**In-plane stress of BaAgBi (P6_3/mmc) as a function of biaxial strain in the (11-20) plane**

The aim of this series of runs is to find the biaxial strain in the (11-20) plane at which the in-plane stress of BaAgBi (P6_3/mmc) reaches -0.8 GPa, within 0.2 GPa. Each run is a MACE-MPA-0 calculation in MACE 0.3.16. Because runs are possible only at -3, -1.5, +1.5 and +3 %, any setting outside this list lies beyond what the data set can address.

At +1.5 %, the starting point, the calculation yields 0.8 GPa. The result up to here was too high. Given that more stretching needs more tensile stress, the appropriate next setting was -3 %, and it gave -2.0 GPa. A linear estimate from the last two runs places the target near -1.1 %, so the next run is made at the nearest available setting, -1.5 %. It yields -0.9 GPa. The result falls within the tolerance around the target -0.8 GPa, which ended the search after three runs.